This entry documents a search among 9 crystals that contain oxygen for a band gap of 2.41 eV (tolerance 0.20 eV), evaluating candidates individually with LDA in CP2K. All calculations start from structures previously relaxed with PBEsol. The following table gives the known mean atomic mass for all candidates.

| candidate | mean atomic mass (u) |
|---|---|
| YSc2AlO6 (R3) | 30.18 |
| TiAlBi2O6 (R3) | 58.88 |
| ScGaO3 (R3c) | 32.54 |
| CdO (rock salt) | 64.20 |
| BiFeO3 (R3c) | 62.56 |
| Ga2O3 (Ia-3) | 37.49 |
| AlInO3 (R-3c) | 37.96 |
| GeSn3O8 (C2/m) | 46.40 |
| AlGaO3 (R-3) | 28.94 |

The search draws on a tendency seen in earlier results for crystals that contain oxygen, where those with a higher mean atomic mass mostly have a smaller band gap. The first candidate is GeSn3O8, with a band gap of 0.66 eV. This result is too low. A crystal with a lower mean atomic mass is therefore next. This is YSc2AlO6, with a mean atomic mass of 30.18 u. It gives 4.31 eV. On a straight line through the last two points, the target corresponds to a mean atomic mass of approximately 38.62 u. The nearest remaining crystal, AlInO3 (37.96 u), gives 2.06 eV. A linear estimate from the last two results places the target near a mean atomic mass of 36.75 u. The closest remaining candidate is Ga2O3, at 37.49 u, which yields 2.37 eV. This crystal is the one that was sought, and the search ends here.